The task is to find, among 13 crystals of space group R-3m that contain nitrogen, one whose band gap is 2.41 eV, within 0.09 eV. I calculate candidates one by one with PBE in VASP. The mean atomic mass is known for all candidates, as listed below.

| candidate | mean atomic mass (u) |
|---|---|
| MgZrN2 | 35.9 |
| Zr4HfN5 | 61.3 |
| ScAl2GaN4 | 28.1 |
| Ti3Si3N8 | 24.3 |
| Hf5CN4 | 96.0 |
| Si5GeN8 | 23.2 |
| TaMo3N4 | 65.6 |
| GaAlN2 | 31.2 |
| YAl4N5 | 26.7 |
| Y2ScAlN4 | 38.2 |
| Y6ScInN8 | 50.3 |
| Zr2V3N5 | 40.5 |
| ZrCr3N4 | 37.9 |

I let earlier results for crystals of space group R-3m that contain nitrogen guide the choice. In those, the band gap is mostly smaller where the mean atomic mass is higher.

Hf5CN4 goes first, at 0.00 eV.

Since the result lies below the target, I pick MgZrN2, whose mean atomic mass is lower at 35.9 u. It gives 1.07 eV.

Too low, so I move to a lower mean atomic mass. Si5GeN8 has 23.2 u and comes out at 2.39 eV.

It falls within the tolerance, so this crystal is the one, found after three runs.